The following runs, performed with PBE+D3(BJ) in GPAW, seek the biaxial strain in the (0001) plane that brings the strain normal to the plane of MgI2 (CdI2 type) to 0.6 %, with a tolerance of 0.1 %. Calculations are available only at the following settings: -2, -1, +1 and +2 %.

The search begins at +1 %, where the result is -0.6 %. So far the result is too low. It is known that a crystal that is stretched in a plane usually gets thinner across it. The search therefore moves to -2 %, which yields 1.1 %. A linear estimate based on the last two results places the target near -1.1 %. The closest setting that can be used is -1 %, and it yields 0.6 %. With this result inside the tolerance, the search is complete after three runs.